Which of 16 crystals that contain tin has an elastic constant C12 of 116.9 GPa, within 4.0 GPa? The elastic constant C12 is calculated with rigid-ion Morse in LAMMPS 22 Jul 2025, one candidate at a time. Values of the volume per atom are available for all candidates from earlier calculations. They are set out in the following table.

| candidate | structure | volume per atom (Å³) |
|---|---|---|
| Ba3Zr2SnO9 | P-3m1 | 14.52 |
| Mg4GeSnO8 | P3m1 | 11.94 |
| BaCaSn2O6 | P4mm | 13.52 |
| Sc2ZnSnO6 | P-6m2 | 12.30 |
| GeSnO4 | F-43m | 24.68 |
| Ba3Ti2SnO9 | P-3m1 | 13.21 |
| GeSnO4 | P-42_1m | 10.63 |
| ZrSi2SnO8 | I-4m2 | 10.85 |
| Mg4SiGeSn2O12 | R3 | 10.21 |
| BaCaSn2O6 | P4/mmm | 13.48 |
| MgTiZnSnO6 | R3 | 10.89 |
| BaFe2SnO6 | R3 | 12.21 |
| Ba2SnO4 | I4/mmm | 16.36 |
| CoSnO3 | R3c | 11.24 |
| Ba3Zr2SnO9 | P4/mmm | 14.55 |
| Sr2ZrSnO6 | P4/mmm | 13.96 |

Earlier results for crystals that contain tin show that a larger volume per atom mostly goes with a lower elastic constant C12. This is used to guide the choice of candidates.

1. The search is begun with CoSnO3, for which 107.5 GPa is obtained.
2. Since the result is too low, a smaller volume per atom is required. The candidate GeSnO4 (P-42_1m) (10.63 Å³) gives 189.2 GPa.
3. Too high a value calls for a larger volume per atom, and MgTiZnSnO6, with 10.89 Å³, is calculated next, yielding 120.6 GPa.

The target, 116.9 GPa, is met by this crystal, which is therefore the one sought.